To find a band gap of 4.27 eV, within 0.20 eV, among 9 crystals of space group R-3, we evaluate the candidates one at a time with PBEsol in SIESTA.

Earlier calculations give the formation energy of each candidate, as the table below lists.

```
candidate,formation energy (eV/atom)
BaLa2FeO6,-2.6410
La2PtGeO6,-2.2526
ZrCdB2O6,-2.6691
CoNiS3,-0.5110
La2MgGeO6,-2.9958
MgRuO3,-1.7817
SnSiO3,-2.1797
Hf3SiO8,-3.3014
ScGaO3,-2.8940
```

For crystals of space group R-3, earlier results link a higher formation energy to a smaller band gap in most cases, and the search relies on this link.

For the first candidate, CoNiS3, the calculation gives 0.00 eV. Since the value is too low, the search moves to La2PtGeO6, whose formation energy is lower at −2.2526 eV/atom. Its result is 0.00 eV. The result falls short of the target. We turn to a crystal with a lower formation energy, La2MgGeO6 with −2.9958 eV/atom, and obtain 4.28 eV. This crystal fits the target of 4.27 eV, and the search concludes after three runs in total.